The aim is to find the biaxial strain in the (110) plane that brings the band gap of Mg3CdO4 (Pm-3m) to 2.703 eV, within 0.002 eV. Each run is an HSE06 calculation in VASP 6.6.1. These calculations start from structures that had already been relaxed with PBEsol. For reference, the available settings are -1, 0, +1 and +2 %, and no others.

At 0 %, the first calculation yields 2.698 eV. With the value too low and only one point so far, we add a run at +2 %, which gives 2.509 eV. Since the change went away from the target, the next setting is −1 %, in the other direction. It yields 2.702 eV. This falls within the tolerance, so the search is complete.